The question for this entry: which of 14 crystals of space group P-4m2 has a mean nearest-neighbour distance of 2.446 Å, within 0.020 Å? We calculate the mean nearest-neighbour distance with r2SCAN+D3(BJ) in the unnamed code, one candidate at a time.

For every candidate we already know the mean atomic mass. It is listed below.

```
candidate  mean atomic mass (u)
ZnBeSe2                      58
MgZnO2                       30
Zr2HfWO8                     56
Al2AsP                       40
TaAlO4                       45
Zr3HfS8                      59
Ga3AlAs4                     67
Ga2AsP                       61
AlGa7P8                      48
Zr3HfO8                      48
ZrHf2WO8                     63
Zn2SeS                       60
AlInP2                       51
In2AsP                       84
```

To pick candidates we lean on earlier results for crystals of space group P-4m2: those with a higher mean atomic mass mostly have a larger mean nearest-neighbour distance.

First up is In2AsP, with a result of 2.575 Å.

Too high. The next candidate is Ga3AlAs4, with a lower mean atomic mass of 67 u, and it gives 2.443 Å.

That meets the target of 2.446 Å within the tolerance, and the search stops here.